The number of layers at which WS2 (P6_3/mmc) attains a band gap of 1.39 eV, within 0.04 eV, is sought through calculations with PBEsol in CP2K 2026.2. Structural relaxation preceded the calculations and was done with rev-vdW-DF2. Values exist only at 1, 2, 3 and 5 layers, with no intermediate settings.

A first calculation at 1 layer yields 1.90 eV. A value above the target at the outermost setting leaves settings on one side only. The next, 3 layers, yields 1.20 eV. As 1 layer and 3 layers bracket the target, the intermediate setting 2 layers is chosen, with 1.41 eV. As this lies within the tolerance, no further runs are needed. The search took three runs.